Target mean nearest-neighbour distance of MgSO (R3m): scan over biaxial strain in the (0001) plane

This search looked for the biaxial strain in the (0001) plane at which MgSO (R3m) had a mean nearest-neighbour distance of 1.885 Å, within 0.001 Å. All runs used optB86b-vdW in VASP 6.6.1. Calculations were possible only at -0.8, 0, +0.8 and +1.6 %, so the search was restricted to these settings.

The search began with a run at 0 % and a result of 1.891 Å.
The result was too high, and it is known that stretching a crystal usually moves its atoms apart. The search therefore moved to −0.8 %, which gave 1.886 Å.
This was close enough to the target, and we stopped the search at that point.